The search is for a crystal among 9 films that contain manganese whose surface energy is 1.511 J/m², within 0.100 J/m². Candidates are calculated one at a time with PBEsol in GPAW. Previous calculations provide the mean nearest-neighbour distance for all candidates.

| candidate | crystal structure | film | mean nearest-neighbour distance (Å) |
|---|---|---|---|
| MnNi2Sn(110) | Heusler | 8.4 Å | 2.51 |
| NbMnP(010) | Pnma | 3.6 Å | 2.38 |
| MnAlFe2(110) | Heusler | 6.0 Å | 2.39 |
| LaMn2Ge2(101) | I4/mmm | 3.8 Å | 2.53 |
| MnFeCoPt(110) | P4mm | 8.0 Å | 2.45 |
| MnNiTe2(10-10) | P-3m1 | 13.9 Å | 2.61 |
| MnFeB2(010) | Pmc2_1 | 4.0 Å | 1.87 |
| MnNi2Sb(110) | Heusler | 6.3 Å | 2.52 |
| MnCdSeS(11-20) | R3m | 3.8 Å | 2.42 |

The choice of candidates rests on earlier results for films that contain manganese: in these, a larger mean nearest-neighbour distance usually comes with a lower surface energy. The first candidate is MnAlFe2(110), whose surface energy comes out as 2.942 J/m². To bring the value down, a crystal with a larger mean nearest-neighbour distance is needed. MnNiTe2(10-10), with 2.61 Å, gives 0.545 J/m². The last two results, joined by a straight line, point to a mean nearest-neighbour distance of about 2.52 Å. The next candidate is MnNi2Sb(110), whose mean nearest-neighbour distance of 2.52 Å comes closest, and it gives 1.273 J/m². A straight line through the last two results puts the target at a mean nearest-neighbour distance of about 2.49 Å. Among the crystals left, MnNi2Sn(110) comes nearest, with 2.51 Å, and it gives 1.497 J/m². With this result the search is complete after four runs, and this crystal is the one sought.